Choosing the pressure for Sr2TiPbO6 (P4/mmm) to reach a set volume per atom

This search looks for the pressure that brings the volume per atom of Sr2TiPbO6 (P4/mmm) to 13.2 Å³, with a tolerance of 0.1 Å³, using PBEsol calculations run in CP2K. The available settings for this search are 0, 1.5, 3 and 6 GPa, so the answer has to be taken from these alone.

The initial setting is 0 GPa, and it gives 13.8 Å³.
With the value too high, the choice of the next setting follows from the fact that pressure lowers the volume per atom. Accordingly, 3 GPa is tried next, and it yields 13.6 Å³.
The direction was right and the step too short. A run further on, at 6 GPa, gives 13.3 Å³.
This is within the tolerance, and the search ends with three runs in total.